Which of 10 crystals with the Heusler structure that contain tin has a Fermi velocity of 9.154 ×10⁵ m/s, within 0.300 ×10⁵ m/s? We calculate the Fermi velocity for one candidate at a time, with PBEsol in Quantum ESPRESSO. The table lists the volume per atom of each candidate as obtained in earlier calculations.

```
candidate  volume per atom (Å³)
YPt2Sn                     19.0
CuRh2Sn                    14.4
CoNi2Sn                    12.6
LiPt2Sn                    15.4
LiPd2Sn                    15.3
LiSnPb2                    26.1
VCo2Sn                     13.1
CuAu2Sn                    17.3
MgNi2Sn                    14.1
CuRu2Sn                    14.4
```

In earlier results for crystals with the Heusler structure that contain tin, the Fermi velocity is mostly higher where the volume per atom is larger. This is used to pick candidates. The first candidate is LiPd2Sn, with a Fermi velocity of 8.648 ×10⁵ m/s. Below target. The next candidate, LiPt2Sn, has a larger volume per atom of 15.4 Å³ and gives 7.865 ×10⁵ m/s. LiPt2Sn breaks the rule of thumb, moving the result away from the target. So volume per atom is not all that counts, and the search goes on. Since the value is too low, we pick CuAu2Sn, whose volume per atom is larger at 17.3 Å³. The result is 9.223 ×10⁵ m/s. This is the crystal that was looked for, and the search ends.